**Choosing the strain along [11-20] under uniaxial stress that gives Ge3C (P3m1) its target volume per atom**

Find the strain along [11-20] under uniaxial stress that brings the volume per atom of Ge3C (P3m1) to 17.03 Å³ within 0.01 Å³. Calculations use PBEsol in GPAW. The available settings are -2.4, -1.6, -0.8 and 0 %. Runs cannot be performed anywhere else.

At 0 % the result is 17.09 Å³.
The value so far is too high. Since stretching a crystal usually gives it more volume, the next setting to try is −0.8 %, which gives 17.02 Å³.
This falls within the tolerance, which ends the search.
Exactly 17.03 Å³ corresponds, by interpolation, to about −0.686 %.